Using r2SCAN in VASP, we look for the pressure at which the lattice parameter c of In3Cu2Sn (Amm2) equals 16.854 Å to within 0.030 Å. Keep in mind that calculations are available only at 0, 1.5, 3 and 4.5 GPa, so the answer has to be one of these settings.

The calculation at 0 GPa comes out at 17.366 Å. So far the result is too high. Recall that pressure usually shortens the lattice parameters. Following that, we try 1.5 GPa next and obtain 17.146 Å. From the last two runs, a linear estimate gives roughly 3.5 GPa. The closest available choice is 3 GPa, where we find 16.983 Å. Fitting a straight line to the last two results suggests 4.2 GPa. Rounding to the nearest available setting, we run 4.5 GPa and get 16.839 Å. The target is met within the tolerance, and the search is complete.

To close, the table shows all runs in the order in which they were made.

```
pressure (GPa)   c (Å)
0               17.366
1.5             17.146
3               16.983
4.5             16.839
```